**Finding the thickness of a film with (100) faces that gives Cs2Se3 (Cmc2_1) the wanted minimum direct gap**

Using PW91 in VASP, we look for the thickness of a film with (100) faces at which Cs2Se3 (Cmc2_1) reaches a minimum direct gap of 0.87 eV, allowing 0.01 eV either way. Before these calculations, all structures were relaxed with PBE. Runs can only be done at the following settings: 4.1, 8.1, 12.2 and 16.2 Å.

At 8.1 Å, the first calculation gives 1.11 eV. That is too high, and from one run we cannot tell which way to go, so the second run is at 12.2 Å. It gives 0.90 eV.

Right direction, but still short of the target. We continue to 16.2 Å and get 0.87 eV. That lands within the tolerance, so we are done after three runs.